## Matching a target band gap within a set of crystals of three elements

Which of 10 crystals of three elements has a band gap of 0.5 eV, within 0.1 eV? To find out, we calculate the band gap for one candidate after another with G0W0@PBE in VASP. Structure relaxation was done separately with PBEsol before the calculations shown here.

We already have the mean atomic mass for all candidates, and it is listed here.

```
candidate     structure  mean atomic mass (u)
Al4SbAs3           P3m1                  56.8
Hf3SiO8            C2/m                  57.6
MgMoN2         P6_3/mmc                  37.1
Mg3H3N            Pm-3m                  12.8
Al4As3P            Amm2                  45.5
NaNbO3             Amm2                  32.8
GaInS3              R3c                  56.1
ScAuSi     half-Heusler                  90.0
MgZnTe2            P3m1                  86.2
LiScS2            P-6m2                  29.0
```

Earlier results for crystals of three elements show that those with a higher mean atomic mass mostly have a smaller band gap, and this guides which candidate to try next.

The search begins with Al4As3P, at 1.9 eV. That is too high, so a crystal with a higher mean atomic mass is next: Hf3SiO8, whose mean atomic mass is 57.6 u. It gives 4.4 eV. For Hf3SiO8 the result went away from the target despite its mean atomic mass, a reminder that the rule of thumb is only rough. The search continues. Because the result is too high, we choose ScAuSi next, whose mean atomic mass of 90.0 u is higher. Its value is 0.5 eV. This crystal meets the tolerance, and the search closes after three runs.